Biaxial strain in the (001) plane and the mean nearest-neighbour distance of Zn5TeSeS3 (Imm2)

At which biaxial strain in the (001) plane does Zn5TeSeS3 (Imm2) reach a mean nearest-neighbour distance of 2.3764 Å, to within 0.0005 Å? This is settled by PBEsol calculations run in VASP. Runs can be done at -1.5, -1, -0.5 and 0 % only.

A first run is made at 0 % and gives 2.3857 Å.

Current result is too high, and stretching a crystal usually moves its atoms apart. That points to -1 %, which comes out at 2.3798 Å.

The target should fall at about -1.58 %, going by a straight line through the last two runs. -1.5 % is the nearest available choice and gives 2.3764 Å.

Done after three runs: -1.5 % gives 2.3764 Å, close enough to 2.3764 Å.